Calculations with LDA in SIESTA determine at which biaxial strain in the (10-10) plane the density of SrHfCu10 (P6/mmm) comes to 9.163 g/cm³ within 0.010 g/cm³. The available settings are limited to -1.5, -0.75, 0, +0.75 and +1.5 %.

A first run at 0 % gives a value of 9.233 g/cm³. So far the result is too high. From physics, stretching a crystal usually lowers its density. This points to +1.5 %, and the run gives 9.133 g/cm³. From a straight line through the two most recent runs, the target lies at roughly +1.05 %. At +0.75 %, the closest available setting, we find 9.182 g/cm³. The target of 9.163 g/cm³ falls between the results of the adjacent settings +0.75 % and +1.5 %. Both miss the tolerance, so the search finds no suitable setting. The best of the two is +0.75 %, which gives 9.182 g/cm³, and a straight line between the results meets the target at about +1.04 %.